This section determines the biaxial strain in the (001) plane at which the volume per atom of ZrSi4GeN8 (Pm) reaches 11.67 Å³, within 0.03 Å³. The question is answered by calculations with MACE-MPA-0 in MACE 0.3.16. The set of permitted settings comprises -3.6, -2.4, -1.2 and 0 % and nothing beyond these.

An initial calculation at 0 % yields 12.00 Å³. The result so far is too high. The relation that stretching a crystal usually gives it more volume determines the side on which the search continues, and the calculation at -2.4 % yields 11.65 Å³. The target is thereby reached within the tolerance, and the search closes after two runs. Interpolation between the runs places the exact value of 11.67 Å³ at about -2.26 %.